We looked for the pressure at which In3Au2Pd (R3m) has a volume per atom of 22.002 Å³, to within 0.100 Å³, using PBE in the unnamed code. Runs were only possible at 0, 2, 4 and 8 GPa.

A first run was made at 8 GPa and gave 21.119 Å³. Because pressure lowers the volume per atom and the last result was too low, the next setting followed directly: 2 GPa. Its run gave 22.433 Å³.

A straight line through the last two runs reached the target at about 4.0 GPa. The nearest available setting was 4 GPa, which gave 21.935 Å³. With that, the target was met and the search was closed.

All runs described above are listed below in the order in which they were made.

```
pressure (GPa)  volume per atom (Å³)
8                             21.119
2                             22.433
4                             21.935
```